## Screening crystals of space group P-6m2 for a target Fermi velocity

Among 10 crystals of space group P-6m2, the task is to find a crystal whose Fermi velocity is 2.5 ×10⁵ m/s to within 0.1 ×10⁵ m/s. The Fermi velocity is calculated with PBE, in CP2K, candidate by candidate.

The table gives the known mean atomic mass for every candidate.

<table>
<tr><th>candidate</th><th>mean atomic mass (u)</th></tr>
<tr><td>VWSb2</td><td>119.6</td></tr>
<tr><td>ZrHf3</td><td>156.7</td></tr>
<tr><td>Fe2TeS</td><td>67.8</td></tr>
<tr><td>WMoSb2</td><td>130.8</td></tr>
<tr><td>NbWSb2</td><td>130.1</td></tr>
<tr><td>GaIr2As</td><td>132.3</td></tr>
<tr><td>CrWSb2</td><td>119.8</td></tr>
<tr><td>TaWSb2</td><td>152.1</td></tr>
<tr><td>Hf2NCl</td><td>101.6</td></tr>
<tr><td>HfNbC2</td><td>73.9</td></tr>
</table>

In crystals of space group P-6m2, as earlier results show, a higher Fermi velocity mostly accompanies a higher mean atomic mass. The search uses this as a guide.

Candidate one is TaWSb2: 3.6 ×10⁵ m/s. That is too high. The next candidate has a lower mean atomic mass: NbWSb2 (130.1 u), which gives 3.4 ×10⁵ m/s. As the value is above the target, VWSb2 is chosen next for its lower mean atomic mass of 119.6 u. It yields 2.9 ×10⁵ m/s. Above target. Next is Hf2NCl, whose mean atomic mass is lower, at 101.6 u. It returns 4.2 ×10⁵ m/s. The rule of thumb fails for Hf2NCl, whose result lies further from the target. The mean atomic mass is not the only factor. The search goes on. As the value is above the target, Fe2TeS is chosen next for its lower mean atomic mass of 67.8 u. It yields 2.5 ×10⁵ m/s. Close enough to 2.5 ×10⁵ m/s, so this crystal is the one looked for.